At which pressure does the volume per atom of ZnSnN2 (R3m) hit 13.5 Å³, within 0.1 Å³? We find out by running SevenNet-0 calculations in SevenNet. We can run the calculations at 0, 3, 6 and 9 GPa and at no other settings.

At 0 GPa, the first result is 14.1 Å³. So far the result is too high. We know that pressure lowers the volume per atom, so that points to 6 GPa as the next setting. It gives 13.5 Å³. Close enough to the target of 13.5 Å³, so we are done after two runs.